### A target minimum direct gap among crystals that contain sulfur

Target: a minimum direct gap of 3.14 eV, within 0.10 eV. Candidates: 11 crystals that contain sulfur. Each is calculated in turn with mBJ in VASP 6.6.1. Atomic positions and cells were first relaxed with LDA.

Each candidate's mean atomic mass, known beforehand, is given below.

| candidate | mean atomic mass (u) |
|---|---|
| Cd2Sn2Se3S (R3m) | 91.4 |
| MgZn4S5 (R3m) | 44.6 |
| CdZnS2 (P-4m2) | 60.5 |
| Hg3SeS2 (P3m1) | 124.1 |
| Zn5Se2S3 (R3m) | 58.1 |
| LiAlS2 (R-3m) | 24.5 |
| Na3LiS4 (P-3m1) | 25.5 |
| HgPbTeS (R3m) | 141.9 |
| Cs2Zn3SN2 (P6/mmm) | 65.3 |
| Cs2Cd3SN2 (P6/mmm) | 82.9 |
| Pb3SeS2 (P-3m1) | 127.4 |

For crystals that contain sulfur, earlier results link a higher mean atomic mass to a smaller minimum direct gap in most cases, which helps pick the next candidate.

The search starts with Cd2Sn2Se3S, which gives 0.94 eV.

Below the target. LiAlS2 has a lower mean atomic mass, 24.5 u, and gives 4.08 eV.

By a straight line through the two latest results, the target lies near a mean atomic mass of 44.5 u. MgZn4S5, at 44.6 u, is nearest and gives 3.95 eV.

The result exceeds the target, so a crystal with a higher mean atomic mass follows. Cs2Zn3SN2, with 65.3 u, gives 1.80 eV.

A linear estimate from the last two results gives a mean atomic mass of about 52.4 u. The closest remaining candidate is Zn5Se2S3, with 58.1 u. It gives 3.12 eV.

This is the crystal that was looked for, so the search ends.